# Finding the pressure at which Al5CoRh4 (P4/m) reaches a target density

For Al5CoRh4 (P4/m), the pressure is sought at which the density equals 8.514 g/cm³ to within 0.030 g/cm³. The runs use PBEsol in VASP 6.6.1. Calculations can be done at 0, 5, 10 and 20 GPa and at no other setting.

Starting at 5 GPa, the result is 8.050 g/cm³. It is known that pressure raises the density. With the current value too low, the search continues at 10 GPa, which yields 8.219 g/cm³. A straight line through the two latest results crosses the target near 18.7 GPa. The closest available setting is 20 GPa, and it yields 8.526 g/cm³. The result lies close enough to 8.514 g/cm³, so the search stops after three runs.